This memo tracks a search on MnAu2 (I4/mmm). The biaxial strain in the (001) plane is varied until the density is 15.22 g/cm³ within 0.02 g/cm³. All runs use PBEsol in VASP 6.6.1. We can run at 0, +0.8, +1.6 and +2.4 % and at no other setting.

First run, at 0 %: 15.54 g/cm³. The value so far is too high. Since stretching a crystal usually lowers its density, the next setting is +0.8 %. It gives 15.46 g/cm³.

The step was too small. Going further, to +1.6 %, gives 15.34 g/cm³. A straight line through the last two runs reaches the target at about +2.40 %. The nearest available setting is +2.4 %. It gives 15.22 g/cm³. That meets the target of 15.22 g/cm³ within the tolerance. No further runs are needed.